**Matching a wanted mean nearest-neighbour distance within a set of crystals of space group R3 that contain oxygen**

We looked for a crystal with a mean nearest-neighbour distance of 2.2169 Å, within 0.0100 Å, among 14 crystals of space group R3 that contain oxygen. Each candidate was calculated in turn with MACE-MPA-0+D3(BJ) in MACE 0.3.16. Already known for all candidates was the mean atomic mass, as shown in the following table.

```
candidate,mean atomic mass (u)
KLiNb2O6,32.8
ZrPbBi2O6,81.2
ScGaIn2O6,44.0
LuY3O6,53.8
Lu3GaO6,69.1
MgTiCdSnO6,39.9
Mg2SiGeO6,24.5
YGaIn2O6,48.4
Li2TaPO6,32.2
HfPbBi2O6,90.0
Li4TaNb3O12,34.0
LaScAlBiO6,51.6
LaSc2RuO6,42.6
ScAlGaInO6,35.2
```

In choosing among the candidates, use was made of earlier results for crystals of space group R3 that contain oxygen: those with a higher mean atomic mass had mostly shown a larger mean nearest-neighbour distance. The first candidate was Li2TaPO6, whose mean nearest-neighbour distance came out at 1.8136 Å. The value lay below the target. The next candidate therefore had a higher mean atomic mass: ZrPbBi2O6, with 81.2 u, which gave 2.2139 Å. This result met the target of 2.2169 Å within the tolerance, so the crystal sought had been identified after two runs.